Tuning the mean nearest-neighbour distance of RuB2 (Pmmn) through the thickness of a film with (100) faces

Using PBEsol in the unnamed plane-wave code, we search for the thickness of a film with (100) faces that gives RuB2 (Pmmn) a mean nearest-neighbour distance of 1.8513 Å, within 0.0020 Å. The choice is limited to 5.7, 7.1, 8.6 and 10 Å, because runs were possible only at these settings.

A first run at 8.6 Å results in 1.8820 Å. Too high so far, and with only one run the direction is not known. A second run at 10 Å gives 1.8961 Å. This moved away from the target, so we go to the other side, to 7.1 Å, which gives 1.8806 Å. The value approached the target but did not reach it, so 5.7 Å is tried next and gives 1.8507 Å. This is within the tolerance, so the search ended after four runs.